## Density of states near the Fermi level of Ti (hcp) as a function of pressure

The question addressed here is which pressure gives Ti (hcp) a density of states near the Fermi level of 1.014 states/eV per atom, with a tolerance of 0.007 states/eV per atom. The answer is obtained from PBE calculations in FLEUR. Prior to these calculations, all structures were relaxed with PBEsol. Runs can be carried out at 0, 5, 10 and 15 GPa only.

The search begins at 0 GPa, where the result is 1.036 states/eV per atom. At the extreme setting used first, the computed value is too high. The remaining settings lie on a single side, and 5 GPa is taken next. It gives 1.000 states/eV per atom. For the neighbouring settings 0 GPa and 5 GPa, the calculated values enclose the target of 1.014 states/eV per atom. Neither is within the tolerance, so the search closes without a result. The closest value, 1.000 states/eV per atom, belongs to 5 GPa, and a linear estimate places the target near 3.1 GPa.